Sought: the pressure at which BaZrO3 (cubic perovskite) has a volume per atom of 15.048 Å³, within 0.060 Å³. Calculated with PBE in Quantum ESPRESSO. Runs are possible only at the following settings: 0, 3, 6 and 12 GPa.

A first run at 0 GPa yields 15.149 Å³. The current value is too high. It is known that pressure lowers the volume per atom. The next setting is therefore 3 GPa, giving 14.862 Å³. No setting meets the tolerance. The target of 15.048 Å³ lies between the results for the neighbouring settings 0 GPa and 3 GPa, but neither is close enough. The closer is 0 GPa, with 15.149 Å³. A straight line between the two reaches the target at about 1.1 GPa.